## Finding the strain along [1-100] under uniaxial stress that gives Sc2AlN3 (P-3m1) a chosen mean nearest-neighbour distance

For Sc2AlN3 (P-3m1), we search for the strain along [1-100] under uniaxial stress that brings the mean nearest-neighbour distance to 2.1649 Å, allowing a deviation of 0.0006 Å. All runs use MACE-MPA-0 in MACE 0.3.16. Only the following settings are available for runs: 0, +1, +2 and +3 %.

At 0 %, the starting point, the result is 2.1728 Å.
The result at the extreme setting exceeds the target, which leaves settings on a single side. Of these, +1 % is the next to run, and it returns 2.1688 Å.
The linear estimate from the last two runs is about +2.0 %. The nearest setting we can use is +2 %, and it yields 2.1645 Å.
We have reached the target of 2.1649 Å within the tolerance, which ends the search.